This section finds the pressure at which Si3GeC2 (P3m1) has a lattice parameter c of 20.397 Å, within 0.030 Å. The runs use rev-vdW-DF2 in VASP. The calculations cover only the settings 0, 1.5, 3 and 4.5 GPa.

The first setting is 3 GPa. It gives 20.591 Å. The result so far is too high. Since pressure usually shortens the lattice parameters, the next setting is 4.5 GPa. It gives 20.386 Å. This lies close enough to the target of 20.397 Å. The search stops after two runs. Interpolating between the runs gives about 4.42 GPa for exactly 20.397 Å.